Target effective electron mass in crystals of space group Imm2

We calculate the effective electron mass of 9 crystals of space group Imm2 one after the other with LAK in VASP, until a value lies within 0.009 mₑ of 0.151 mₑ. The geometries come from a prior relaxation with PBEsol.

Values of band gap from earlier calculations are available for all candidates and are shown in the following table.

<table>
<tr><th>candidate</th><th>band gap (eV)</th></tr>
<tr><td>MgZn2S3</td><td>3.629</td></tr>
<tr><td>MgZn2Se3</td><td>2.791</td></tr>
<tr><td>ZrHfTiSiO8</td><td>2.853</td></tr>
<tr><td>Mg3TeSeS</td><td>2.855</td></tr>
<tr><td>MgZn2Te3</td><td>2.443</td></tr>
<tr><td>ZnCdHgSe3</td><td>0.903</td></tr>
<tr><td>In5As3P2</td><td>0.970</td></tr>
<tr><td>GaIn4As3P2</td><td>1.050</td></tr>
<tr><td>AlIn2N3</td><td>1.289</td></tr>
</table>

Earlier results for crystals of space group Imm2 show that those with a larger band gap mostly have a larger effective electron mass. This guides the choice of candidates.

Candidate 1, MgZn2Se3, yields 0.180 mₑ.

To bring the value down, MgZn2Te3 is chosen for its smaller band gap of 2.443 eV. It yields 0.155 mₑ.

This value matches the target of 0.151 mₑ within the tolerance, so the search ends with this crystal.